This section asks one question. What biaxial strain in the (001) plane gives TiTaNbCo9 (P4mm) a strain normal to the plane of 1.22 %, within 0.20 %? Runs with PET-OMat-S in UPET settle it. We can compute results at -2, -1, +1 and +2 %, and at no other setting.

At +1 %, the first run yields -1.13 %.

The value so far is too low. It is known that a crystal that is stretched in a plane usually gets thinner across it. The next run therefore used -2 % and gave 2.30 %.

By a linear estimate from the last two runs, the target lies near -1.1 %. The closest setting is -1 %. Its result is 1.15 %.

This matches the target within the tolerance, so the search ends after three runs.